Which biaxial strain in the (001) plane gives GaP (zinc blende) the electronic permittivity we want

At what biaxial strain in the (001) plane does the electronic permittivity of GaP (zinc blende) come to 10.63 (within 0.02)? To find out, we ran PBEsol calculations in VASP 6.6.1. Runs can only be done at the following settings: -2.4, -1.2, 0, +1.2 and +2.4 %.

At -1.2 %, the first calculation gives 10.53. The value is too low, but one run does not show the direction. We try +1.2 % next and get 10.74.

Drawing a straight line through the last two results puts the target near -0.1 %. We run the closest setting, 0 %, and get 10.62. With that, the result is inside the tolerance and no further runs are needed.